**Which biaxial strain in the (0001) plane gives VMoN2 (P-6m2) the wanted volume per atom**

The question here is which biaxial strain in the (0001) plane brings the volume per atom of VMoN2 (P-6m2) to 9.34 Å³, within 0.03 Å³. I ran r2SCAN in the unnamed plane-wave code to find it. The available runs cover -1, 0, +1 and +2 % and nothing in between.

The run at 0 % comes out at 9.28 Å³. At this point the value was too low, and it is known that stretching a crystal usually gives it more volume. Following that, I tried +2 %, which gave 9.56 Å³. The target sits between the values at 0 % and +2 %. At +1 %, in between, I get 9.42 Å³. Neither 0 % nor +1 % gives a result within the tolerance, although these neighbouring settings bracket the target of 9.34 Å³. 0 % is the closer of the two, with 9.28 Å³. If the value changes linearly between them, the target lies at about +0.4 %.